**Finding the biaxial strain in the (010) plane at which PdPt3Si2Ge2 (Pm) reaches a target volume per atom**

The goal is a volume per atom of 15.456 Å³ for PdPt3Si2Ge2 (Pm), within 0.010 Å³, by adjusting the biaxial strain in the (010) plane. The runs below were done with LDA in VASP. Of all the settings one might want, only -0.75, 0, +0.75 and +1.5 % can actually be computed.

I started at 0 %, which gives 15.270 Å³. The value so far is too low. Since stretching a crystal usually gives it more volume, the next setting to try is +0.75 %, which gives 15.358 Å³. A straight line through the last two runs reaches the target at about +1.59 %. The nearest available setting is +1.5 %, which gives 15.449 Å³. That falls within the tolerance around the target, which ends the search.

To keep track, this table collects each run mentioned above in chronological order.

```json
[
  {"strain (%)": 0, "volume per atom (Å³)": 15.270},
  {"strain (%)": 0.75, "volume per atom (Å³)": 15.358},
  {"strain (%)": 1.5, "volume per atom (Å³)": 15.449}
]
```